Search over biaxial strain in the (0001) plane for a prescribed band gap of BaTiO3 (R3m)

Objective: find the biaxial strain in the (0001) plane at which the band gap of BaTiO3 (R3m) reaches 3.570 eV within 0.020 eV. Each run is an r2SCANh calculation in VASP. The geometries are those obtained from an earlier relaxation with PBE. Runs are available only at the following settings: -2.4, -1.2, 0, +1.2 and +2.4 %.

Starting at 0 %, the result is 3.758 eV.

Result too high. To establish the direction, the next run is at +2.4 %: 3.868 eV.

The opposite direction is required. At -1.2 %, the value is 3.686 eV.

Assuming a linear dependence between the last two runs gives -3.5 %. The closest setting available, -2.4 %, yields 3.564 eV.

This is within the tolerance, and the search ends.